This memo sets out a search for the pressure giving MoTe2O9 (P-3m1) a minimum direct gap of 2.767 eV within 0.030 eV, using HSE06@PBE calculations in GPAW. Before these calculations, all structures had been relaxed using PBEsol. The settings that can be calculated are 0, 3, 6 and 9 GPa. Values in between cannot be run.

Starting at 0 GPa, the value obtained is 2.343 eV.

The first result, taken at the end of the range, falls short of the target. That leaves settings on one side only, and 6 GPa is tried next, giving 2.766 eV. The result is within tolerance of the target of 2.767 eV, and the search closes here.